One candidate at a time, mBJ calculations in VASP are used to find which of 10 crystals that contain tin reaches an effective electron mass of 0.304 mₑ, to within 0.010 mₑ. Prior to these calculations, all structures had been relaxed with r2SCAN. The band gap of each candidate, taken from earlier calculations, is listed below.

| candidate | structure | band gap (eV) |
|---|---|---|
| KScSn2O6 | Amm2 | 3.1 |
| Ca3Sn2O7 | Cmcm | 4.0 |
| SnS2O6 | Pa-3 | 3.9 |
| BaSr2Sn4PbO12 | I4/mmm | 2.7 |
| Si3Sn3N8 | R3 | 2.4 |
| Cs2SnPbF6 | P4/mmm | 2.9 |
| SiGe4SnN8 | Pm | 3.2 |
| ZrSnPb2O6 | P4mm | 3.4 |
| WSnO5 | C2 | 3.4 |
| HfSn3O8 | C222 | 4.4 |

Among crystals that contain tin, earlier results indicate that a larger band gap mostly goes with a larger effective electron mass. The choice of candidates was guided by this.

SiGe4SnN8 is calculated first: 0.319 mₑ. Too high. Next is KScSn2O6, whose band gap is smaller (3.1 eV). Result: 0.308 mₑ. The crystal sought is therefore this one. No further candidates were examined.